### A search among crystals that contain barium for a chosen maximum zone-centre phonon frequency without LO shift

In this section, 8 crystals that contain barium were searched for one with a maximum zone-centre phonon frequency without LO shift of 777 cm⁻¹ to within 20 cm⁻¹. The runs were made one after another with PET-OMat-S in UPET.

For each candidate, the mean nearest-neighbour distance was available from previous calculations, as the table shows.

| candidate | mean nearest-neighbour distance (Å) |
|---|---|
| BaEuHf2O6 (P4/mmm) | 2.25 |
| Ba3AgN (P6_3/mmc) | 2.96 |
| Ba2Mn2BiSb3 (I4mm) | 3.07 |
| Ba2AgAuP2 (P-6m2) | 2.88 |
| BaCa2S3 (P-3m1) | 2.95 |
| BaSrIn4As4 (P-3m1) | 2.86 |
| BaV2PbO6 (P-6m2) | 2.14 |
| Ba2Pd4Bi3P (P4mm) | 2.84 |

For crystals that contain barium, earlier work had found that the maximum zone-centre phonon frequency without LO shift tended to be lower when the mean nearest-neighbour distance was larger. This served as a guide in choosing candidates.

The search began with BaCa2S3, which gave 290 cm⁻¹. As the value was below the target, BaEuHf2O6 was calculated next, having a smaller mean nearest-neighbour distance, 2.25 Å. It gave 787 cm⁻¹. It was thus the crystal that had been looked for, with a result matching the target of 777 cm⁻¹.